Target for SiGe5N8 (Pm): a band gap of 2.314 eV, within 0.030 eV. I vary the biaxial strain in the (001) plane and calculate each setting with rSCAN in VASP. I did not relax the structures with the method used for these numbers. They were relaxed with PBE first. My calculations are restricted to 0, +1, +2 and +3 %, so the answer has to come from those runs.

Run 1, at +1 %, gives 2.504 eV. That is too high, and one run does not tell me which way to move, so I try +3 % next. It gives 2.134 eV. Drawing a straight line through the last two results, I expect the target near +2.0 %. I run the closest setting, +2 %, and get 2.327 eV. Close enough to 2.314 eV. I stop the search after three runs.